This part of the report searches for the biaxial strain in the (001) plane that gives TiMnPb2O6 (P4/mmm) a density of 8.421 g/cm³, within 0.020 g/cm³, based on calculations with PBE in VASP. Only the settings -2, -1, 0, +1 and +2 % were available for the runs.

A first run was made at −2 % and gave 8.627 g/cm³. It is known that stretching a crystal usually lowers its density. As the current value was too high, this pointed towards 0 %, and that run returned 8.435 g/cm³. Finally, 0 % gives 8.435 g/cm³, meeting the target of 8.421 g/cm³ after two runs.